Target: volume per atom of NaBr (rock salt) equal to 27.1 Å³ within 0.1 Å³, varying biaxial strain in the (111) plane. Method PET-MAD-S 1.6, code UPET. The setting can only take the values 0, +1, +2 and +3 %.

Starting at +2 % gives 26.9 Å³. The value so far is too low. Since stretching a crystal usually gives it more volume, the next setting to try is +3 %, which gives 27.2 Å³. This meets the target within the tolerance. Total: two runs.